At which biaxial strain in the (010) plane does the energy above the undeformed crystal of Zn2NiCu (Pmmm) come to 1.77 meV/atom, within 0.10 meV/atom? Calculations with vdW-DF-cx, performed in SIESTA 5.4.2, are used to answer this. Only the following settings can be evaluated: -2.4, -1.2, +1.2 and +2.4 %.

A first calculation at +1.2 % yields -0.08 meV/atom.

The result lies below the target. To establish the direction, a second run is carried out at +2.4 %, which yields -0.78 meV/atom.

As the last step went the wrong way, the next setting, -1.2 %, is chosen on the other side. It gives 0.55 meV/atom.

Moving in the same direction, a run is made at -2.4 %, since the previous step fell short. It gives 1.79 meV/atom.

The result agrees with the target of 1.77 meV/atom within the tolerance, so no further runs are needed.